Finding the biaxial strain in the (001) plane that gives AlPbH2O2F3 (P-1) the wanted minimum direct gap

For AlPbH2O2F3 (P-1), which biaxial strain in the (001) plane gives a minimum direct gap of 5.979 eV within 0.008 eV? Calculations with HSE06@PBE in GPAW 26.7.0 answer this. Geometry relaxation was done with a different method, PBE, before these calculations. We can run at -2.4, -1.2, 0, +1.2 and +2.4 % and at no other setting.

Run 1 at 0 % gives 6.031 eV. Above target. We try −2.4 % to learn which way to move. It gives 5.929 eV. By a straight line through the last two results, the target lies at about −1.2 %. Closest setting: −1.2 %. It gives 5.984 eV. The result is close enough to 5.979 eV. The search ends here, after three runs.

All runs are listed below in the order they were made.

\begin{tabular}{lr}
\hline
strain (\%) & minimum direct gap (eV) \\
\hline
0 & 6.031 \\
-2.4 & 5.929 \\
-1.2 & 5.984 \\
\hline
\end{tabular}